# Search over thickness of a hydrogen-capped film with (10-10) faces for a target electron affinity in Ge3Sn (P-3m1)

This search aimed to find the thickness of a hydrogen-capped film with (10-10) faces that brings the electron affinity of Ge3Sn (P-3m1) to 4.01 eV, within 0.02 eV. All runs used PBEsol in VASP. The possible settings were 3.6, 7.2, 10.8 and 14.4 Å, and runs were restricted to these.

The first run, at 3.6 Å, gave 3.64 eV. After the first run at the end of the range gave too low a value, the only settings left were on one side of it. We ran 7.2 Å next. The result was 3.82 eV. The change was in the right direction and not large enough, so the next run went further, to 10.8 Å, giving 4.02 eV. This was close enough to 4.01 eV, which ended the search after three runs.